We look for the biaxial strain in the (001) plane that brings the mean nearest-neighbour distance of KLaTi2O6 (P4/mmm) to 2.110 Å, with a tolerance of 0.001 Å. Each run uses PET-OMat-S in UPET 0.3.1. For this task, you pick your runs from -2.4, -1.6, -0.8 and 0 % and from nothing else.

At 0 %, the first calculation yields 2.116 Å.

The current value is too high. From physics we know that stretching a crystal usually moves its atoms apart, so -0.8 % is the sensible next choice. It yields 2.110 Å. The value is within the tolerance, and the search ends after two runs.